# Which biaxial strain in the plane normal to [111] brings BP (zinc blende) to the wanted pressure?

We calculate the pressure of BP (zinc blende) with r2SCAN in the unnamed code at several values of the biaxial strain in the plane normal to [111], and stop when it reaches 2.39 GPa within 0.40 GPa. At present the workflow accepts just the settings -2.5, -2.08, -1.67, -1.25, -0.83 and -0.42 %.

We begin with a run at -2.08 %, which gives 7.02 GPa. The current value is too high, and stretching a crystal lowers the pressure in it. The next run therefore uses -0.83 % and returns 2.66 GPa. This lies within the tolerance, and the search closes after two runs.